# Finding the strain along [001] under uniaxial stress that gives Zn5Te3Se2 (I-4m2) the wanted density

I want to know at what strain along [001] under uniaxial stress the density of Zn5Te3Se2 (I-4m2) comes to 5.557 g/cm³, within 0.005 g/cm³, and I determine this from Stillinger-Weber calculations run in LAMMPS. Only the following settings can be run: -3, -1.5, 0, +1.5 and +3 %.

The first run, at -1.5 %, gives 5.536 g/cm³. The value so far is too low. Since stretching a crystal usually lowers its density, I moved to -3 %, which gave 5.560 g/cm³. That is within tolerance, so I stopped there.